Take CuI (zinc blende). We change its pressure until the width of the top valence band is 1.64 eV, within 0.03 eV. The calculations are r2SCAN, done in the unnamed code. There are runs at -2, -1, 0, 0.9, 2.1, 4.5, 9, 15, 22.5 and 30 GPa. Those are the only settings we can use.

First try: 0 GPa. That gives 1.57 eV. We are below the target. To learn which way to move, we run at 9 GPa. The result is 2.17 eV. The last two runs define a straight line. That line reaches the target around 1.05 GPa. So we go to 0.9 GPa, which gives 1.64 eV. That result falls inside the tolerance. The search ends here, with three runs in total.